We look for the share of In replaced by Ga that brings the Young's modulus of In4SbP3 (P-43m) to 67.26 GPa, with a tolerance of 1.00 GPa. The calculations use PBE as implemented in VASP 6.6.1. The calculations are limited to a fixed set of settings, namely 0, 25, 50 and 75 %.

At 75 %, the starting point, the result is 92.15 GPa. Next came 50 %, which gave 82.29 GPa. It was chosen because the first run, made at the outermost setting, had produced a value that was too high, leaving only the settings on one side. Going the right way, but not yet far enough, we take the next run at 25 % and obtain 73.56 GPa. A linear estimate through the two most recent results points to about 7 %. At 0 %, the nearest setting available, we get 66.69 GPa. With the result inside the tolerance around the target of 67.26 GPa, the search is complete.